The biaxial strain in the (001) plane at which Si13Ge (Cm) has a volume per atom of 20.64 Å³ (tolerance 0.05 Å³) is determined from a series of MACE-MPA-0 calculations with MACE 0.3.16. Calculations are available only at -4.5, -3, -1.5 and 0 %.

At -1.5 %, the calculation yields 20.26 Å³. It is known that stretching a crystal usually gives it more volume. As the value so far is too low, the search continued with 0 %. The result was 20.62 Å³. This meets the target within the tolerance. No further runs were made.